The question addressed here is at which pressure the mean nearest-neighbour distance of AlGaB2N4 (R3m) equals 1.6487 Å to within 0.0007 Å. Calculations with r2SCAN in VASP are used to answer it. The available runs are restricted to the settings 0, 3, 6 and 9 GPa.

The initial run is made at 0 GPa and gives 1.6633 Å.

It is known that pressure usually brings the atoms closer together. With the present value too high, the appropriate next setting is 6 GPa, and it gives 1.6534 Å.

A straight line through the last two runs reaches the target at about 8.8 GPa. The nearest available setting is 9 GPa, which gives 1.6487 Å.

This lies within the tolerance, and the search is complete after three runs.